Finding a crystal with the right maximum zone-centre phonon frequency without LO shift among crystals of space group Cmmm

We have 12 crystals of space group Cmmm and want the one whose maximum zone-centre phonon frequency without LO shift is 771.25 cm⁻¹, within 20.00 cm⁻¹. Each candidate gets its own PET-OMAD-S calculation in UPET 0.3.1, one after another. Here is the mean atomic mass for each candidate, known before we start:

| candidate | mean atomic mass (u) |
|---|---|
| Cs2Ba2BrCl5 | 79.8 |
| NbMo3 | 95.2 |
| Al3Pd5 | 76.6 |
| TaAl4W | 78.8 |
| AgMo | 101.9 |
| ZrNb7N8 | 53.4 |
| HfWO4 | 71.1 |
| NbWSe4 | 98.8 |
| NbRe5 | 170.7 |
| TaV3C4 | 47.7 |
| TaW | 182.4 |
| Cr2MoO9 | 28.7 |

For crystals of space group Cmmm, earlier results show that the mean atomic mass and the maximum zone-centre phonon frequency without LO shift mostly move in opposite directions, with a higher mean atomic mass going along with a lower maximum zone-centre phonon frequency without LO shift, and that guides the search.

First up is AgMo, which gives 210.73 cm⁻¹.

We're below the target, so we pick Cr2MoO9, whose mean atomic mass of 28.7 u is lower. That gives 828.20 cm⁻¹.

Drawing a straight line through the last two points, the target should sit near a mean atomic mass of 35.5 u. The closest remaining candidate is TaV3C4, at 47.7 u, which gives 770.20 cm⁻¹.

That matches the target of 771.25 cm⁻¹, so this is the crystal the search was after.